## Finding the share of Sc replaced by Pb that gives ScSe (rock salt) the wanted lattice parameter a

For ScSe (rock salt), the lattice parameter a is to be brought to 5.584 Å, within 0.040 Å, by varying the share of Sc replaced by Pb. Calculations with PBEsol in Quantum ESPRESSO 7.5 supply the values. Only the settings 0, 25, 50, 75 and 100 % can be computed.

At 100 %, the starting point, the result is 6.098 Å. A value too high at the extreme setting leaves settings on one side only. Of these, 50 % comes next. Its result is 5.790 Å. A linear estimate from the last two results puts the target near 17 %. The closest setting available, 25 %, gives 5.598 Å. The target was 5.584 Å. This result is within the tolerance, so no further run is needed.